This search finds the biaxial strain in the (11-20) plane that brings the maximum zone-centre phonon frequency without LO shift of Cu (hcp) to 286.1 cm⁻¹, with a tolerance of 3.0 cm⁻¹. All runs were done with PBEsol in VASP 6.6.1. Keep in mind that the calculations are available at -2.4, -1.2, 0, +1.2 and +2.4 % and at no other settings.

We start at 0 %. This gives 260.6 cm⁻¹. The value is below the target. With only one point we cannot tell the direction, so we try +1.2 %, which gives 246.4 cm⁻¹. The last two runs suggest, by a straight line, a setting of about -2.2 %. At -2.4 %, the closest available, the result is 287.3 cm⁻¹. This falls inside the tolerance, so no further runs are needed. In total the search took three runs.

The following table gives each run in turn, in the same order as they were made.

```
strain (%)  max. phonon at Γ, no LO shift (cm⁻¹)
0                                          260.6
1.2                                        246.4
-2.4                                       287.3
```